Density of Si3Ge3SnC (Cm) as a function of biaxial strain in the (100) plane

The question addressed here is at which biaxial strain in the (100) plane the density of Si3Ge3SnC (Cm) comes to 4.34 g/cm³ within 0.01 g/cm³. Calculations with PET-OMat-S in UPET 0.3.1 provide the answer. Runs can be carried out at 0, +0.5, +1 and +1.5 %, and at no other setting.

The opening run is made at +0.5 % and gives 4.42 g/cm³. The value obtained so far is too high. Since stretching a crystal usually lowers its density, the next run uses +1.5 %, which gives 4.35 g/cm³. With the result inside the tolerance, the search is complete after two runs.